Calculations with optB88-vdW in CP2K are used to identify which of 10 films with (001) faces has an electron affinity of 3.553 eV, to within 0.100 eV. They are done one candidate at a time. The following table gives the mean nearest-neighbour distance of the candidates, as obtained in earlier calculations.

```
candidate      crystal structure                    film  mean nearest-neighbour distance (Å)
Ge5Se2O8(001)                  –  9 Å, Se at the surface                                 1.83
HfO2(001)                 P2_1/c                  10.3 Å                                 2.00
TlBr(001)              rock salt                  16.9 Å                                 3.29
Ge5S2O8(001)                   –   9 Å, S at the surface                                 1.81
CsI3(001)                   Pnma                  10.1 Å                                 3.20
GeO2(001)                      –   9 Å, O at the surface                                 1.74
ZrTiO4(001)             P2_12_12                  11.4 Å                                 1.96
KVSe2(001)                  C2/c                   5.2 Å                                 2.56
PbSe(001)              rock salt                  12.4 Å                                 2.92
ZnWO4(001)                  P2/c                   4.9 Å                                 1.81
```

Among films with (001) faces, a larger mean nearest-neighbour distance has mostly been found together with a smaller electron affinity in earlier results. The search makes use of this. The first candidate is Ge5S2O8(001), and its electron affinity comes out as 5.595 eV. This is too high, so a crystal with a larger mean nearest-neighbour distance is chosen next: PbSe(001), with a mean nearest-neighbour distance of 2.92 Å. It gives 3.610 eV. Since this is within the tolerance, this crystal is the one that was looked for.